We want to find the pressure at which Li2HfPbSe4 (Pmm2) has a mean nearest-neighbour distance of 2.665 Å, give or take 0.002 Å. To find it, we run LDA in SIESTA 5.4.2. The set of possible runs is limited to 0, 1, 2 and 3 GPa.

We start at 0 GPa and get 2.691 Å. The value so far is too high. We know that pressure usually brings the atoms closer together, so the next setting should lie on the side that corrects this. That points to 2 GPa, which gives 2.665 Å. This is close enough to the target of 2.665 Å, and we can stop.